The aim is to determine the pressure for which MoS2 (2H-MoS2 type) attains a volume per atom of 16.80 Å³, within a tolerance of 0.02 Å³. The calculations are carried out in the unnamed plane-wave code with r2SCAN+rVV10. Calculations are available only at the following settings: 0, 0.9, 1.8, 2.1, 4.2, 4.5, 9, 15, 18, 22.5, 30, 45 and 60 GPa.

Starting at 0 GPa, the value obtained is 18.07 Å³. So far the result is too high. It is known that pressure lowers the volume per atom. The search therefore moves to 2.1 GPa, which yields 17.35 Å³. A linear estimate based on the last two results places the target near 3.70 GPa. The closest setting that can be used is 4.2 GPa, and it yields 16.85 Å³. The straight line defined by the last two runs meets the target at approximately 4.41 GPa. The next run is therefore made at 4.5 GPa, the nearest available setting, giving 16.79 Å³. At 4.5 GPa the result, 16.79 Å³, lies within the tolerance of the target, and the search ends after four runs.